## The density of Al2GaP2N (P3m1) as a function of pressure

Using revPBE+D3(BJ) in Quantum ESPRESSO, we search for the pressure that gives Al2GaP2N (P3m1) a density of 3.385 g/cm³, within a tolerance of 0.007 g/cm³. In this set of calculations, runs are possible at 0, 1.5, 3 and 4.5 GPa and nowhere in between.

The first run, at 1.5 GPa, gives 3.337 g/cm³. So far the result is too low. We know that pressure raises the density. That points us to 4.5 GPa, and this run gives 3.426 g/cm³. From a linear estimate, the target should lie near 3.1 GPa. The closest setting available is 3 GPa, giving 3.382 g/cm³. That meets the target, so we stop after three runs.